I searched 9 crystals that contain tantalum for a transverse speed of sound of 2.5 km/s, allowing 0.1 km/s either way, calculating one candidate at a time with PET-OMat-S in UPET.

For all candidates the mean atomic mass was known beforehand, as listed here.

```json
[
  {"candidate": "Ta3Nb3C4N2 (C2)", "mean atomic mass (u)": 75},
  {"candidate": "TaMo3N2 (C2/m)", "mean atomic mass (u)": 83},
  {"candidate": "ZrTaN2 (P-3m1)", "mean atomic mass (u)": 75},
  {"candidate": "Hf2TiTaSi4 (Pmmm)", "mean atomic mass (u)": 87},
  {"candidate": "Ta5AlC6 (P-3m1)", "mean atomic mass (u)": 84},
  {"candidate": "TaNbWC3 (I4mm)", "mean atomic mass (u)": 82},
  {"candidate": "Ti2TaNiPd2Ge3 (Amm2)", "mean atomic mass (u)": 85},
  {"candidate": "Ta3ZnGa (Cmmm)", "mean atomic mass (u)": 136},
  {"candidate": "TaNb (P4/nmm)", "mean atomic mass (u)": 137}
]
```

In my earlier results for crystals that contain tantalum, those with a higher mean atomic mass mostly have a lower transverse speed of sound. I used this to guide the choice, but only within crystals that contain tantalum.

1. I calculated Ta3Nb3C4N2 first. The result was 3.7 km/s.
2. Too high. I picked Hf2TiTaSi4 next, with a higher mean atomic mass of 87 u, and obtained 2.3 km/s.
3. The last two results place the target at a mean atomic mass of about 85 u on a straight line. Nearest among the remaining crystals is Ti2TaNiPd2Ge3 (85 u), which gave 2.5 km/s.

The value is close enough to 2.5 km/s, so this crystal is the one I wanted, found after three runs.